Which of these 11 crystals of space group Imm2 has a minimum direct gap of 0.5 eV, within 0.1 eV? We calculate the minimum direct gap with PBE in VASP, one candidate at a time. Keep in mind that the structures were not relaxed with the same method: the relaxation was done with PBEsol.

The table below lists the mean atomic mass of each candidate, which is already known.

```
candidate   mean atomic mass (u)
AlIn2Sb2P                  88.52
Al5As2P3                   37.77
Sc2GeTe3Se                 89.19
LaYAl2O6                   37.78
Si3Ge7                     59.27
Al2GaAs3                   58.08
Ga3As2P                    65.00
KLiGe2                     47.82
CsLiGe2                    71.28
RbLiGe2                    59.42
Si2Ge3Sn                   65.46
```

We can use what is known about crystals of space group Imm2. In earlier results, those with a higher mean atomic mass mostly had a smaller minimum direct gap, and we choose the next candidate accordingly.

The search starts at Ga3As2P, and the minimum direct gap we obtain is 0.9 eV.

The result is above the target, so the next candidate should have a higher mean atomic mass. We take CsLiGe2, whose mean atomic mass is 71.28 u, and get 0.5 eV.

That is within the tolerance, so this crystal is the one we wanted.